## Identifying a crystal with a set mean nearest-neighbour distance among crystals that contain tantalum

Which of 17 crystals that contain tantalum has a mean nearest-neighbour distance of 2.1744 Å, within 0.0300 Å? We calculate mean nearest-neighbour distance for one candidate at a time, at the MACE-MPA-0 level with MACE. Below, the candidates are listed with their known mean atomic mass.

```json
[
  {"candidate": "TaBiO4", "structure": "I4_1/a", "mean atomic mass (u)": 76},
  {"candidate": "Ta5CrC6", "structure": "Cmmm", "mean atomic mass (u)": 86},
  {"candidate": "TaWMoN3", "structure": "P-6", "mean atomic mass (u)": 84},
  {"candidate": "Ca2TiTaO6", "structure": "Fm-3m", "mean atomic mass (u)": 40},
  {"candidate": "NaTaGeO5", "structure": "C2/c", "mean atomic mass (u)": 45},
  {"candidate": "Sr2TaInO6", "structure": "C2/m", "mean atomic mass (u)": 57},
  {"candidate": "TaNb3N4", "structure": "P3m1", "mean atomic mass (u)": 64},
  {"candidate": "HfTa3N4", "structure": "P4/mmm", "mean atomic mass (u)": 97},
  {"candidate": "ZrTa2SiO8", "structure": "P-4m2", "mean atomic mass (u)": 51},
  {"candidate": "TaAsO4", "structure": "Cmmm", "mean atomic mass (u)": 53},
  {"candidate": "Ta2Co3RhRu2", "structure": "C2/m", "mean atomic mass (u)": 105},
  {"candidate": "TaSi5SnC5", "structure": "Cm", "mean atomic mass (u)": 42},
  {"candidate": "TaAlCu", "structure": "Imma", "mean atomic mass (u)": 90},
  {"candidate": "TaNb3N4", "structure": "Cm", "mean atomic mass (u)": 64},
  {"candidate": "TaRuO4", "structure": "Cmmm", "mean atomic mass (u)": 58},
  {"candidate": "TaCuWMo3", "structure": "R3m", "mean atomic mass (u)": 119},
  {"candidate": "LiTaO3", "structure": "Fd-3m", "mean atomic mass (u)": 47}
]
```

The choice of candidates relies on a trend from earlier results for crystals that contain tantalum: a higher mean atomic mass mostly goes with a larger mean nearest-neighbour distance.

We begin with TaCuWMo3, obtaining 2.6830 Å. Since the value is too high, TaBiO4 is tried next, having a lower mean atomic mass of 76 u. It yields 1.9888 Å. The linear estimate for mean atomic mass is about 87 u. Of the remaining candidates, Ta5CrC6 (86 u) is nearest and returns 2.1801 Å. Matching the target of 2.1744 Å, this crystal is the one sought, found after three runs.